The task is to find the biaxial strain in the (0001) plane giving Bi4TeSe3 (R-3m) a volume per atom of 28.09 Å³, to within 0.01 Å³. Runs are done with PBEsol in VASP 6.6.1. Only the settings -1, 0, +1 and +2 % are available for runs.

At 0 %, the first run gives 28.18 Å³. So far the result is too high, and stretching a crystal usually gives it more volume. The search therefore moves to -1 %, giving 28.09 Å³. The target, 28.09 Å³, is met within tolerance. Search complete.